## A target Young's modulus among crystals of space group P-6m2

This record follows a search through 11 crystals of space group P-6m2 for a Young's modulus of 129.7 GPa, within 7.0 GPa. Each candidate is calculated in turn with SevenNet-l3i5+D3(BJ), using SevenNet. The table below lists the mean nearest-neighbour distance of each candidate, taken from earlier calculations.

| candidate | mean nearest-neighbour distance (Å) |
|---|---|
| WTeSe | 2.6333 |
| GaInTe2 | 2.6909 |
| YSc2AlO6 | 2.0218 |
| YAlN2 | 2.1490 |
| Be2InN2Cl | 1.9467 |
| AlGaIn2O6 | 1.9721 |
| KCdHCO3 | 1.6645 |
| MoTeSe | 2.6267 |
| GaInSeS | 2.4948 |
| YBe2N2Cl | 1.9965 |
| WSnS4 | 2.5034 |

Earlier results for crystals of space group P-6m2 show that those with a larger mean nearest-neighbour distance mostly have a lower Young's modulus. This guides the choice of the next candidate.

First we calculate WTeSe, which gives 50.1 GPa.

Too low. Moving to a smaller mean nearest-neighbour distance, the search takes YAlN2, at 2.1490 Å, which returns 125.3 GPa.

This crystal meets the target of 129.7 GPa, and the search stops after two runs.